For Al3As2P (P3m1), the biaxial strain in the (11-20) plane is sought at which the mean nearest-neighbour distance amounts to 2.441 Å, with a tolerance of 0.001 Å. Calculations with PBE in VASP 6.6.1 serve to find it. The settings open to calculation are restricted to 0, +0.5, +1 and +1.5 %.

A value of 2.431 Å results from the first run, at 0 %. The value obtained so far is too low. Since stretching a crystal usually moves its atoms apart, the next run is made at +1 %, which gives 2.440 Å. Since this falls within the tolerance, the search is complete, two runs having been made.